Calculations with PBEsol+D3, performed in SIESTA 5.4.2, were used to establish at which biaxial strain in the (11-20) plane the mean nearest-neighbour distance of ZnTe (wurtzite) came to 2.594 Å within a tolerance of 0.003 Å. Runs were possible only at the following settings: -3, -1.5, 0, +1.5 and +3 %.

The first run, at 0 %, gave 2.631 Å.

The current value was too high, and because stretching a crystal usually moves its atoms apart, the search turned to the side this implied. At −1.5 % the result was 2.612 Å.

A straight line through the last two results reached the target at about −2.9 %. The nearest available setting was −3 %, which gave 2.596 Å.

As this was within the tolerance, the search stopped at that point.